Sought is the biaxial strain in the (0001) plane at which ZrVN2 (P3m1) has a volume per atom of 10.40 Å³ (within 0.02 Å³). Calculations with r2SCAN in VASP 6.6.1 are used for this. Only the settings -1, 0, +1 and +2 % can be used for the runs.

First, +2 % is tried. This gives 10.65 Å³. It is known that stretching a crystal usually gives it more volume. With the current value too high, the search was therefore moved to 0 %, which gave 10.41 Å³. The target of 10.40 Å³ is reached within the tolerance. No further settings were tried.